**Crystals of space group P4/mmm that contain nitrogen screened for a given elastic constant C12**

We searched 9 crystals of space group P4/mmm that contain nitrogen for one with an elastic constant C12 of 248.4 GPa, within 9.0 GPa, calculating the elastic constant C12 of each candidate in turn with MACE-MPA-0 in MACE.

Before the search began, we collected the volume per atom of each candidate from earlier calculations, as shown in the table.

\begin{tabular}{lr}
\hline
candidate & volume per atom (Å³) \\
\hline
VCrCN & 8.4 \\
Mn6Zn2BN & 11.5 \\
HfTiCN & 11.0 \\
La2PN & 23.2 \\
YInN2 & 14.0 \\
TiTaCN & 10.3 \\
TaCrN2 & 9.8 \\
VFe3N & 10.9 \\
ZrHfMo2N4 & 11.2 \\
\hline
\end{tabular}

The choice of the next candidate followed earlier results for crystals of space group P4/mmm that contain nitrogen, in which a larger volume per atom was mostly accompanied by a lower elastic constant C12. First, Mn6Zn2BN was calculated, giving an elastic constant C12 of 70.8 GPa. With the result too low, we chose TaCrN2, whose volume per atom of 9.8 Å³ was smaller. Its calculation gave 298.2 GPa. A linear estimate from the last two results placed the target near a volume per atom of 10.2 Å³. The closest remaining candidate was TiTaCN (10.3 Å³), which gave 250.1 GPa. This was the crystal in question, found after three runs.